Finding the biaxial strain in the (010) plane that gives Li2H6SeSO10 (P1) a chosen density

Target: a density of 2.393 g/cm³ ± 0.005 g/cm³ for Li2H6SeSO10 (P1). Setting varied: biaxial strain in the (010) plane. Method: PBEsol, run in the unnamed code. Runs are possible only at the following settings: -0.8, 0, +0.8 and +1.6 %.

The search starts at 0 %, which gives 2.451 g/cm³.

The result so far is too high. As stretching a crystal usually lowers its density, the search moves to +1.6 %, which yields 2.391 g/cm³. This lies within the tolerance of the target, so no further run is needed. Total: two runs.